Which biaxial strain in the (0001) plane gives Al2InN3 (P3m1) an elastic constant C13 of 73 GPa, to within 2 GPa? Calculations with PBEsol in Quantum ESPRESSO 7.5 are used to find out. Consider only -3, -1.5, 0, +1.5 and +3 %, since runs at any other setting are not possible here.

The run at 0 % returns 89 GPa. The first value lies above the target. A second run at -3 % is needed to find the direction, and it yields 106 GPa. Drawing a straight line through the last two results puts the target near +2.8 %. The closest setting available is +3 %. It gives 72 GPa. The result is within the tolerance of the target value, so no further run is needed. The search took three runs.

The runs described above are listed below in the order in which they were made.

```
strain (%)  C13 (GPa)
0                  89
-3                106
3                  72
```